We ask at which biaxial strain in the (001) plane the density of Ta5Si3 (I4/mcm) reaches 13.387 g/cm³ within 0.020 g/cm³, and answer this with LDA calculations in VASP. We compute this quantity only at -1, -0.5, 0, +0.5 and +1 %.

The search begins at 0 %, which yields 13.318 g/cm³. The value so far is too low. Since stretching a crystal usually lowers its density, the next run uses -1 %, which gives 13.478 g/cm³. Drawing a straight line through the two latest results places the target at about -0.43 %. At the nearest setting, -0.5 %, we find 13.398 g/cm³. This meets the target: -0.5 % gives 13.398 g/cm³.